For LiVSe2 (R-3m), the pressure giving a mean nearest-neighbour distance of 2.5387 Å within 0.0030 Å is sought through PBEsol calculations in the unnamed plane-wave code. Runs are available at 0, 2, 4 and 6 GPa and at no intermediate values.

A first calculation at 0 GPa returns 2.5794 Å.

Because pressure usually brings the atoms closer together, a result that is too high points to 2 GPa as the next setting. This run gives 2.5571 Å.

From a straight line through the two latest results, the target lies near 3.7 GPa. We use 4 GPa, the closest setting, and obtain 2.5374 Å.

This lies within the tolerance of the target, so the search ends after three runs.